**Finding the right biaxial strain in the (10-10) plane for a target strain normal to the plane in AlIn3O6 (R3)**

My question here is simple: what biaxial strain in the (10-10) plane brings the strain normal to the plane of AlIn3O6 (R3) to 2.121 %, give or take 0.200 %? To find out, I ran MACE-MPA-0 calculations in MACE. The settings available to me were limited to -2.4, -1.2, +1.2 and +2.4 %.

The first calculation, at +2.4 %, comes out at -1.826 %. So far the value was too low. It is well established that a crystal that is stretched in a plane usually gets thinner across it, so the next setting to try was +1.2 %, and it gave -0.943 %. By a straight line through the last two points, the target should lie around -3.0 %. At -2.4 %, the nearest setting, the result is 2.098 %. That is close enough to the target of 2.121 %, so the search ends after three runs.